# Finding the share of Sr replaced by La that gives SrCa (CsCl type) the wanted Young's modulus

For SrCa (CsCl type), I want to know at which share of Sr replaced by La the Young's modulus equals 30.9 GPa to within 0.9 GPa. I run SIESTA 5.4.2 with PBE at a series of settings to find out. For this question I am limited to the settings 0, 25, 50, 75 and 100 %, and I cannot place runs between them.

I started at 100 %, which gives 38.8 GPa.

Since the first value, taken at one end of the available settings, was too high, the remaining candidates all lie on a single side. Next comes 50 %, and it gives 30.5 GPa.

This is within the tolerance, so I stopped the search after two runs.